Screening crystals that contain mercury for a crystal with a given Young's modulus

Suppose we need a crystal with a Young's modulus of 73 GPa, within 1 GPa, from a set of 9 crystals that contain mercury. Calculations with LDA in the unnamed code are done for one candidate after another. For each candidate the volume per atom is already known from earlier calculations. These values are collected below.

| candidate | structure | volume per atom (Å³) |
|---|---|---|
| ZnHg2Te3 | Imm2 | 31.013 |
| Hg6TeSe3S2 | P3m1 | 27.582 |
| Hg3TeS2 | I4/mmm | 22.123 |
| Na2MgHg | P6_3/mmc | 24.630 |
| NiCu2Hg | P4/mmm | 12.650 |
| Zn2HgSeS2 | Cm | 21.331 |
| Mg2ZnCd2HgTe6 | C2 | 31.673 |
| HgTe | zinc blende | 33.314 |
| Mg2HgSeS2 | Cm | 23.753 |

Earlier results for crystals that contain mercury show that those with a larger volume per atom mostly have a lower Young's modulus. This guides the choice of the next candidate.

A first calculation for ZnHg2Te3 yields a Young's modulus of 48 GPa.

That falls short, so a crystal with a smaller volume per atom is next. For Hg6TeSe3S2, with a volume per atom of 27.582 Å³, we find 40 GPa.

Contrary to the rule of thumb, Hg6TeSe3S2 takes us further from the target. The volume per atom alone does not decide the outcome. Being below the target, this points to a smaller volume per atom, so we try Hg3TeS2 at 22.123 Å³. It yields 67 GPa.

A straight line through the last two results puts the target at a volume per atom of about 20.910 Å³. Of the remaining candidates, Zn2HgSeS2 comes nearest with 21.331 Å³, and it gives 73 GPa.

The result agrees with 73 GPa within the tolerance, so this is the crystal that was sought.